The question is which biaxial strain in the (001) plane brings the strain normal to the plane of TiN (rock salt) to -0.56 %, within 0.10 %. Calculations with PBE in Quantum ESPRESSO answer it. Runs are possible only at -3, -1.5, +1.5 and +3 %.

The search starts at +3 %. The result is -1.22 %. The value so far is too low. It is known that a crystal that is stretched in a plane usually gets thinner across it. This points to -1.5 %. The run there gave 0.61 %.

Fitting a straight line to the last two points puts the target at about +1.4 %. The run at +1.5 %, the nearest option, gives -0.59 %. This matches the target within the tolerance. The search ends here.